The target is a minimum direct gap of 5.87 eV for ZnH8Br2N4 (C2/m), with a tolerance of 0.01 eV. The biaxial strain in the (001) plane is varied between runs, each calculated with HSE06@PBE in GPAW. All calculations use structures relaxed beforehand with r2SCAN. At settings other than -1, 0, +1 and +2 %, no runs could be done.

The calculation at 0 % serves as a starting point and gives 5.83 eV. The value lies below the target. To establish the direction of change, a further run is made at +2 %, which yields 5.74 eV. By a linear estimate based on the last two runs, the target lies at about −0.9 %. The next run is therefore at −1 %, with the result 5.86 eV. The result therefore agrees with the target of 5.87 eV within the tolerance, and no further run is needed.